Control of the change in volume per atom of HfPbSO2 (P4/mmm) through the pressure

To find the pressure that gives HfPbSO2 (P4/mmm) a change in volume per atom of -8.529 % within 0.300 %, I ran a series of PBE calculations with Quantum ESPRESSO 7.5. I could run the calculations only at the following settings: 3, 6, 9 and 12 GPa.

The first run, at 3 GPa, gave -2.537 %.

At the extreme setting used first, the result came out too high. This left settings on one side only, and the following run, at 9 GPa, gave -6.695 %.

According to a linear estimate, the target lies at about 11.6 GPa. The run at 12 GPa, as close to this as the settings allow, gave -8.449 %.

This is within the tolerance, so the search ended there after three runs.